So, for Ti4Si3Ge (Pmmm), we're looking for the biaxial strain in the (010) plane where the volume per atom comes out at 14.60 Å³, within 0.02 Å³. Each run is a PBEsol calculation in GPAW. The runs available to us cover -2, -1, 0, +1 and +2 %, and nothing in between.

Our first run is at 0 %, and it returns 14.50 Å³. Here is the reasoning. The value is too low, and stretching a crystal usually gives it more volume. Following that, we pick +1 % and get 14.60 Å³. So +1 % is our answer, with 14.60 Å³, found in two runs.